**Target minimum direct gap for TaNbV2O10 (Pm): search over strain along [010] under uniaxial stress**

Calculations with PBE in GPAW are used to determine the strain along [010] under uniaxial stress at which the minimum direct gap of TaNbV2O10 (Pm) equals 1.76 eV, within 0.01 eV. Runs can be performed at -2, -1, 0, +1 and +2 %, and at no other setting.

Run 1 is made at 0 % and gives 1.79 eV. Being too high, and with the direction not yet known from one run, the result calls for a second run at +1 %. This gives 1.76 eV. With 1.76 eV at +1 %, the target of 1.76 eV is met. In total, two runs were made.